### How the biaxial strain in the (001) plane controls the volume per atom of PdIr2 (I4/mmm)

In this exercise we ask at which biaxial strain in the (001) plane the volume per atom of PdIr2 (I4/mmm) reaches 13.90 Å³, within 0.02 Å³. We answer the question with SCAN calculations in VASP 6.6.1. The set of possible settings is fixed: runs can be made at -1.6, -0.8, 0, +0.8 and +1.6 %, but not at any other value.

As a starting point we take 0 %, and the result is 14.01 Å³. Our current result is too high, and we know that stretching a crystal usually gives it more volume. This tells us which side of the range to search, and the next run, with -1.6 %, gives 13.78 Å³.

A linear estimate from the last two runs puts the target at roughly -0.77 %. The nearest setting available is -0.8 %, which gives 13.89 Å³. That is close enough to the target of 13.90 Å³, and the search stops after three runs.

The runs discussed so far are summarised below, in the sequence in which they were performed.

| strain (%) | volume per atom (Å³) |
|---|---|
| 0 | 14.01 |
| -1.6 | 13.78 |
| -0.8 | 13.89 |